The question addressed is at which biaxial strain in the plane normal to [001] the pressure of Mg2Sn (Fm-3m) comes to 1.3 GPa, within 0.1 GPa. It is answered with PBE calculations in the unnamed plane-wave code. The available settings are limited to -3, -2.5, -2, -1, -0.5, +0.5, +1, +1.5, +2.5 and +3 %.

The initial calculation is performed at +0.5 % and yields -0.2 GPa. The value obtained so far is too low. Since stretching a crystal lowers the pressure in it, -1 % was run next, and 0.5 GPa was obtained. A straight-line estimate through the last two points gives about -2.71 %. The nearest available setting is -2.5 %, and it yields 1.4 GPa. The tolerance is met, and the search is concluded after three runs.